# Identifying one of the films with (110) faces with a specified surface energy

Target for this search: a surface energy of 0.45 J/m², within 0.09 J/m², among 14 films with (110) faces. The candidates are calculated one by one with PET-MAD-S 1.6 in UPET 0.3.1.

Earlier calculations provide the mean nearest-neighbour distance for every candidate, as given in the following table.

```
candidate,crystal structure,film,mean nearest-neighbour distance (Å)
Ti2ZnSi(110),Pmmm,4.5 Å,2.6368
BaS(110),rock salt,13.7 Å,3.0921
LaB5C(110),P4mm,14.7 Å,1.8194
V2N(110),I4_1/amd,7.0 Å,1.9008
PbTe(110),rock salt,7.0 Å,3.1794
LiCuPd2(110),Heusler,4.2 Å,2.5653
GaSnTe2(110),P4/mmm,15.2 Å,2.9700
InSb(110),zinc blende,9.2 Å,2.8160
Sc3In2N5(110),I4/mmm,4.6 Å,2.1818
W2MoSi6(110),Fmmm,7.8 Å,2.4530
CoSi2(110),fluorite,3.8 Å,2.2502
ZrN(110),rock salt,6.4 Å,2.1947
SiO2(110),rutile,5.9 Å,1.6927
InAs(110),zinc blende,6.6 Å,2.6306
```

Previous results for films with (110) faces point to an opposing tendency, namely that a larger mean nearest-neighbour distance mostly accompanies a lower surface energy. This informs the choice. For InAs(110), the first candidate, the calculation gave 0.62 J/m². Too high. Following the rule of thumb, Ti2ZnSi(110) was chosen next for its larger mean nearest-neighbour distance of 2.6368 Å, and it gave 1.78 J/m². For Ti2ZnSi(110), the result moved in the wrong direction. This shows that the mean nearest-neighbour distance is not all that matters. The search continues with the remaining candidates. As the value is too high, the search moved to a larger mean nearest-neighbour distance, choosing PbTe(110) (3.1794 Å). The calculation gave 0.52 J/m². This identifies the crystal in question, and no further candidates were examined.